The biaxial strain in the (11-20) plane at which La2I3Br3 (P-6) reaches a chosen minimum direct gap

The aim of this search is to find the biaxial strain in the (11-20) plane at which the minimum direct gap of La2I3Br3 (P-6) reaches 2.439 eV, within 0.009 eV. The question is answered with PBEsol calculations in VASP 6.6.1. Runs can be carried out only at -3, -2, -1 and 0 %, so the answer has to be found among these settings.

The initial run is made at 0 % and gives 2.603 eV.

With the first run at an extreme setting and its value too high, all remaining choices lay on one side. Of these, -2 % was taken next. Its result was 2.495 eV.

By a linear estimate from the two most recent runs, the target lies at about -3.0 %. The calculation at the nearest available setting, -3 %, gives 2.433 eV.

The value now agrees with the target of 2.439 eV within the tolerance, and the search is complete after three runs.